My target is a band gap of 6.712 eV for SrHfO3 (I4/mcm), with a tolerance of 0.004 eV. I vary the strain along [110] under uniaxial stress and calculate each setting with r2SCAN0 in VASP 6.6.1. The starting point was a set of structures relaxed earlier with HSE06. Runs are possible only at -1.5, -0.75, 0, +0.75 and +1.5 %, so the answer has to come from these settings.

I started at −1.5 %, which gives 6.792 eV. Since the first value, taken at one end of the available settings, was too high, the remaining candidates all lie on a single side. Next comes −0.75 %, and it gives 6.789 eV. The change was in the right direction but too small. At 0 %, further along, the result is 6.786 eV. The last step went the right way but not far enough, so I moved on to +1.5 %, which gives 6.712 eV. This meets the target within the tolerance, so I concluded the search after four runs.